**Search among crystals that contain rubidium for a target minimum direct gap**

Aim: among 16 crystals that contain rubidium, find one with a minimum direct gap of 5.738 eV (tolerance 0.400 eV). Each candidate is calculated in turn with GLLB-SC, using GPAW 26.7.0. Before these runs the structures were relaxed with a different method, r2SCAN.

Each candidate's mean atomic mass, known beforehand, is listed below.

```
candidate             mean atomic mass (u)
RbI (CsCl type)                     106.18
RbScTi2O6 (I-42m)                    32.22
Rb3BrO (Pm-3m)                       70.46
Rb2Te (antifluorite)                 99.51
RbYS2 (R-3m)                         59.62
Rb2KAlF6 (Fm-3m)                     35.10
Rb2SnI6 (Fm-3m)                     116.78
Rb2GeF6 (Fm-3m)                      39.73
Rb5AgTe3 (P-62m)                    102.00
CsRbPdIBr5 (Imm2)                    94.58
RbScHf2O6 (Amm2)                     58.34
Rb2Se (antifluorite)                 83.30
Rb4SiO4 (P-1)                        48.22
CsRbSiI5Br (Imm2)                   106.76
RbAsF6 (R-3)                         34.30
Rb2SnBr6 (Fm-3m)                     85.45
```

Earlier results for crystals that contain rubidium show that those with a higher mean atomic mass mostly have a smaller minimum direct gap. Used this to choose the next candidate.

Started with RbScHf2O6. Its minimum direct gap comes out at 6.848 eV.

Since the last result is too high, tried Rb3BrO (a higher mean atomic mass, 70.46 u) and got 3.570 eV.

From a linear estimate the target should lie at a mean atomic mass of about 62.44 u. The nearest candidate still untried is RbYS2, at 59.62 u, which gives 5.166 eV.

Stopping the search here. Judging by the results and the rule behind the search, the wanted mean atomic mass should lie between 58.34 u and 59.62 u, and there is no untried candidate in that range. Closest so far is RbYS2 at 5.166 eV, against a target of 5.738 eV.